### A target minimum direct gap among crystals of four elements

Among 14 crystals of four elements, one with a minimum direct gap of 0.95 eV, within 0.10 eV, is sought. Candidates are calculated one at a time with r2SCAN in VASP. Before these calculations, all structures had been relaxed with PBE.

Each candidate comes with a known mean atomic mass:

| candidate | mean atomic mass (u) |
|---|---|
| TaNb2VO10 (P1) | 41.3 |
| BaTiAl2O6 (P4/mmm) | 33.5 |
| LuAgPF (R3m) | 83.2 |
| MgZn3Se2S2 (Pm) | 55.3 |
| Ti2SnPb3O9 (P4mm) | 65.3 |
| AlGa3Sb2P2 (Pmm2) | 67.7 |
| NaLaHf2O6 (Fm-3m) | 61.5 |
| Mg2TiGeO6 (R3) | 26.5 |
| Zn4HgTeSe4 (Imm2) | 90.6 |
| Li4NbSbO6 (C2) | 28.2 |
| K2TaNbO6 (P4/mmm) | 44.8 |
| ZrTiGe2O6 (P4mm) | 38.0 |
| Cs4NbBiCl12 (P-3m1) | 69.9 |
| AlIn2SbAs2 (I-4m2) | 88.0 |

For crystals of four elements, earlier results show that the minimum direct gap is mostly smaller when the mean atomic mass is higher, so the next candidate is chosen with that in mind. First up is AlIn2SbAs2, with a result of 0.25 eV. Since the value is too low, Cs4NbBiCl12 follows, with its lower mean atomic mass of 69.9 u. The result is 1.06 eV. That is too high, so a crystal with a higher mean atomic mass comes next: LuAgPF, with 83.2 u. It gives 0.92 eV. This crystal is the one that was looked for, so the search ends here.